Dependence of the volume per atom of TiMo3CN3 (P3m1) on biaxial strain in the (11-20) plane

This experiment determines, with r2SCAN in VASP 6.6.1, the biaxial strain in the (11-20) plane at which TiMo3CN3 (P3m1) has a volume per atom within 0.010 Å³ of 9.888 Å³. No setting other than -2.25, -1.5, -0.75 and 0 % can be used in the runs.

Starting at 0 %, the calculation yields 10.086 Å³.

At this stage the result is too high, and stretching a crystal usually gives it more volume. Setting -0.75 % is therefore run next. It gives 9.985 Å³.

The last two runs, joined by a straight line, place the target at about -1.47 %. At -1.5 %, the nearest setting available, the result is 9.889 Å³.

The value is within the tolerance, which ends the search after three runs.